### Finding the pressure that gives Ti3NbCo12 (Cmmm) a target lattice parameter c

At which pressure does the lattice parameter c of Ti3NbCo12 (Cmmm) reach 4.9434 Å, within 0.0030 Å? Calculations with PBEsol in VASP answer this. Calculations can be run at 0, 2.5, 5 and 10 GPa and at no other settings.

The first run, at 0 GPa, gives 5.0031 Å. So far the value is too high. Given that pressure usually shortens the lattice parameters, 2.5 GPa is run next and produces 4.9866 Å.

The last two runs give a linear estimate of about 9.0 GPa, so the next run is at 10 GPa, the nearest available setting. It gives 4.9415 Å. With this result inside the tolerance, the search for 4.9434 Å is complete.